Finding the strain along [010] under uniaxial stress that gives Si2N2O (Cmc2_1) a chosen band gap

We want the band gap of Si2N2O (Cmc2_1) to come to 5.01 eV, give or take 0.01 eV, by changing the strain along [010] under uniaxial stress. Each run is a calculation with PBE in SIESTA 5.4.2. Only the following settings are available for runs: 0, +1, +2 and +3 %.

The first run, at 0 %, gives 5.11 eV. The result at the extreme setting exceeds the target, which leaves settings on a single side. Of these, +1 % is the next to run, and it returns 5.08 eV. From a straight line through the last two points we estimate +3.3 %. The closest setting available is +3 %, giving 5.01 eV. That is within the tolerance, and the search is complete.